### Picking a crystal by elastic constant C11 among elemental crystals

The goal is an elastic constant C11 of 35 GPa, within 5 GPa. There are 9 elemental crystals to choose from, and each is calculated with r2SCAN+D3(BJ) in GPAW 26.7.0 only when needed.

Earlier calculations give the volume per atom of each candidate, listed in the table below.

| candidate | structure | volume per atom (Å³) |
|---|---|---|
| Sr | fcc | 55.30 |
| Tl | hcp | 29.11 |
| Cd | hcp | 20.93 |
| Na | bcc | 36.24 |
| Te | P3_121 | 33.81 |
| Ag | bcc | 17.05 |
| As | R-3m | 21.58 |
| Ca | fcc | 42.16 |
| Li | bcc | 20.22 |

In earlier results for elemental crystals, crystals with a larger volume per atom mostly show a lower elastic constant C11. That is the rule used here to select candidates.

First, Cd is calculated, giving 139 GPa. That is too high, so the next candidate should have a larger volume per atom: Ca, with 42.16 Å³. It gives 24 GPa. The last two results, joined by a straight line, point to a volume per atom of about 40.13 Å³. Of those left, Na with 36.24 Å³ is nearest. It yields 9 GPa. The result for Na moved away from the target, against the rule of thumb, so volume per atom is not all that counts. The search goes on. With the value below the target, Tl is chosen for its smaller volume per atom of 29.11 Å³. It yields 37 GPa. The search among the candidates therefore ends with this crystal, whose result lies within the tolerance.